## Biaxial strain in the (001) plane and the density of Sb6Te4Se3S2 (Cm)

Search for the biaxial strain in the (001) plane that brings the density of Sb6Te4Se3S2 (Cm) to 5.970 g/cm³, within 0.020 g/cm³. The values are calculated with PBE+D3(BJ) in VASP. Only the following settings are available: -2, -1, 0, +1 and +2 %.

Start at 0 %. Result: 6.118 g/cm³. Because stretching a crystal usually lowers its density and the current value is too high, the next setting to try is +1 %. This yields 6.026 g/cm³. A straight line through the last two runs reaches the target at about +1.6 %. The nearest available setting is +2 %. It gives 5.933 g/cm³. No setting reaches 5.970 g/cm³ within the tolerance. The two neighbouring settings +1 % and +2 % give results on either side of it. Of these, +2 % is closer, with 5.933 g/cm³. Drawing a straight line between the results gives roughly +1.6 %.